## Searching among crystals of space group F-43m for a chosen density

This section searches 10 crystals of space group F-43m for one with a density of 9.7 g/cm³, to within 0.2 g/cm³. Candidates are calculated one at a time with PBE in SIESTA 5.4.2.

The following table gives the mean atomic mass of each candidate, which is known beforehand.

| candidate | mean atomic mass (u) |
|---|---|
| MnCoNiGe | 61 |
| HfZn4SnO8 | 49 |
| MgGaAgPt | 99 |
| Cu2S | 53 |
| Mg4SiGeO8 | 23 |
| Cu2Se | 69 |
| Li2AlAg | 37 |
| BaCdFeH6 | 35 |
| AlCuAgRh | 75 |
| Cu2Te | 85 |

Earlier results suggest a useful rule for crystals of space group F-43m: where the mean atomic mass is higher, the density is mostly higher as well. The search followed this rule in choosing candidates.

As a starting point, Mg4SiGeO8 is calculated, giving a density of 3.8 g/cm³. This is too low, so a crystal with a higher mean atomic mass is tried next: MgGaAgPt, whose mean atomic mass is 99 u. It gives 9.8 g/cm³. Since this lies within the tolerance, the crystal in question is the one sought, and the search stops after two runs.